**Selecting a candidate by mean nearest-neighbour distance from crystals of space group I4/mmm that contain sulfur**

Question: which of 11 crystals of space group I4/mmm that contain sulfur has a mean nearest-neighbour distance of 2.2294 Å, within 0.0200 Å? The mean nearest-neighbour distance is calculated for one candidate at a time with PET-OMat-S in UPET.

Already available for all candidates is the mean atomic mass, shown below.

```
candidate   mean atomic mass (u)
CaMg2Sn2S5                 48.64
V2S5                       37.45
Mg2Sn2PbS5                 65.35
Ge5Te4S                    90.56
Pb4TeSe2S                 143.30
Bi2SO2                     96.40
Cd3Te2S                   104.08
FeCo8Se4S4                 57.14
Zn4PbS5                    62.90
Mg2CdSn2S5                 55.87
In2AgS4                    66.54
```

As earlier results for crystals of space group I4/mmm that contain sulfur show, a higher mean atomic mass usually means a larger mean nearest-neighbour distance. Candidates are chosen with this in mind.

A first calculation for Pb4TeSe2S returns 3.0525 Å. Next, CaMg2Sn2S5, picked for its lower mean atomic mass of 48.64 u because the last value was too high. It returns 2.6572 Å. Too high. Moving to a lower mean atomic mass, the next candidate is V2S5 (37.45 u), which gives 2.2129 Å. The crystal meets the requirement, so no further candidates are checked. Total: three runs.